### Searching over biaxial strain in the (111) plane for a target density in Cu4ICl3 (P-43m)

For Cu4ICl3 (P-43m), we look for the biaxial strain in the (111) plane that gives a density of 5.07 g/cm³ (within 0.01 g/cm³). Calculations with PBEsol in GPAW 26.7.0 will tell us. We can only run the calculation at a fixed set of settings. These are -3, -2, -1 and 0 %.

First try: 0 %. This gives 4.92 g/cm³.

So far the value is too low. Since stretching a crystal usually lowers its density, the search moves to −1 %. That run gives 4.96 g/cm³.

Fit a straight line to the last two points. The target falls at roughly −3.8 %. So we run at −3 %, the nearest setting. We get 5.06 g/cm³.

This is within the tolerance, and the search ends. In total we made three runs.